### Selection from crystals that contain silicon by density

Calculations with SevenNet-l3i5+D3(BJ) in SevenNet were performed for one candidate at a time, to identify which of 11 crystals that contain silicon has a density of 7.11 g/cm³ within 0.20 g/cm³. For all candidates, the mean atomic mass is already known and is given in the following table.

\begin{tabular}{lr}
\hline
candidate & mean atomic mass (u) \\
\hline
BaZrSi2O7 (Imma) & 36 \\
Si3SnO8 (Immm) & 28 \\
TiSiO4 (R-3m) & 23 \\
HfSi3O8 (P3m1) & 33 \\
Hf2SiGeO8 (I-4) & 49 \\
HfSiSn2O8 (Cmm2) & 48 \\
SiO2 (Pna2\_1) & 20 \\
Si5GeN8 (Pm) & 23 \\
TiSiO4 (F-43m) & 23 \\
Si3GeO8 (C2) & 24 \\
SiGeSn2O8 (I-4) & 39 \\
\hline
\end{tabular}

Within crystals that contain silicon, earlier results link a higher mean atomic mass to a higher density in most cases. The candidates were chosen on this basis.

For SiGeSn2O8, the first candidate, the calculated density is 6.29 g/cm³. To raise the result, a candidate with a higher mean atomic mass was selected: HfSiSn2O8, with 48 u. It gives 7.05 g/cm³. The result matches the target of 7.11 g/cm³ within the tolerance, so this is the crystal sought.